### Finding the pressure that gives WGe2 (I4/mmm) the volume per atom we want

This example shows how to search for the pressure that brings the volume per atom of WGe2 (I4/mmm) to 14.586 Å³, within 0.020 Å³. Each run is a PBEsol calculation in VASP. We are limited to a fixed set of settings here, namely 0, 1.5, 3 and 4.5 GPa, so no other values can be chosen.

At 0 GPa, the first run comes out at 14.929 Å³. With the value currently too high, we can use the fact that pressure lowers the volume per atom. This points us to 3 GPa, which gives 14.705 Å³.

Using a linear estimate based on the last two runs, the target should lie at about 4.6 GPa. We try 4.5 GPa, the nearest available setting, which gives 14.599 Å³. That falls within the tolerance, and the search is complete.